Aim: among 9 crystals of space group P4mm, find one with a c-axis product of resistivity and mean free path of 17.58 ×10⁻¹⁶ Ω m², within 0.50 ×10⁻¹⁶ Ω m². Candidates are calculated one by one with r2SCAN in the unnamed code. Earlier calculations already provide the Fermi velocities of the candidates, shown here:

```
candidate	mean Fermi velocity (×10⁵ m/s)
TiTaAlRu	2.6
Ti2CuRu	2.8
NbAlCuRh	4.2
PtRhRu2	5.0
TiAlCoCu	3.0
TaAlRhRu	4.6
AlRhRuW	5.4
NiRuSi2	2.7
TiAlWMo	3.1
```

Among crystals of space group P4mm, those whose Fermi velocity is higher have mostly shown a smaller c-axis product of resistivity and mean free path in earlier results. The search uses this as a guide.

The first candidate, PtRhRu2, gives 6.82 ×10⁻¹⁶ Ω m². Since the result falls short of the target, the next candidate is chosen with a lower Fermi velocity. This is NbAlCuRh, with a Fermi velocity of 4.2 ×10⁵ m/s, and its calculation yields 17.76 ×10⁻¹⁶ Ω m². This is the crystal that was wanted, and the search ends.